Search over pressure for a prescribed mean nearest-neighbour distance of CoRhAs (P-62m)

At which pressure does the mean nearest-neighbour distance of CoRhAs (P-62m) come to 2.3857 Å within 0.0008 Å? This was determined from a series of PBEsol calculations performed with VASP 6.6.1. Runs are available at 0, 2, 4 and 6 GPa and at no other settings.

The first run, at 6 GPa, gives 2.3754 Å. Given that pressure usually brings the atoms closer together, and that the value found so far is too low, the search continues at 2 GPa. The result there is 2.3854 Å. This lies within the tolerance, and the search ends here.